# Screening crystals of space group P3m1 for a target refractive index

Using PBEsol in ABINIT, I went through 9 crystals of space group P3m1 one at a time to find one with a refractive index of 2.81, allowing 0.03.

The band gap of each candidate was already known from earlier calculations:

| candidate | band gap (eV) |
|---|---|
| MgZnSe2 | 1.57 |
| YScGaN3 | 0.72 |
| YScN2 | 1.25 |
| YScInN3 | 1.12 |
| YAlN2 | 1.76 |
| ScAlInN3 | 1.62 |
| ScAlGaN3 | 1.30 |
| LaLuO3 | 4.04 |
| GaBN2 | 3.32 |

Earlier results for crystals of space group P3m1 showed that those with a larger band gap mostly had a lower refractive index, so I used that to guide the choice.

My first pick was YScInN3, with a result of 3.06. The result was above the target, so the next candidate needed a larger band gap. I chose YAlN2 (1.76 eV), which gave 2.49. A straight line through the last two results put the target at a band gap of about 1.40 eV. Of the crystals left, ScAlGaN3 came nearest (1.30 eV), and it gave 2.83. That matched the target of 2.81 within the tolerance, which made this crystal the answer.